Find the biaxial strain in its plane that brings the band gap of HfSeS (single layer) to 1.91 eV within 0.02 eV. Calculations use HSE06@PBE in GPAW. The crystal structures had previously been relaxed with r2SCAN. The available settings are -1, 0, +1 and +2 %. Runs cannot be performed anywhere else.

We start at -1 % and obtain 1.50 eV. Since the first run was already at an end of the range and came out too low, all remaining settings lie on one side. 0 % is next and gives 1.64 eV. Linearly, the target would lie at about +1.9 %. The closest setting available is +2 %. It gives 1.91 eV. That lies within the tolerance, and the search is complete after three runs.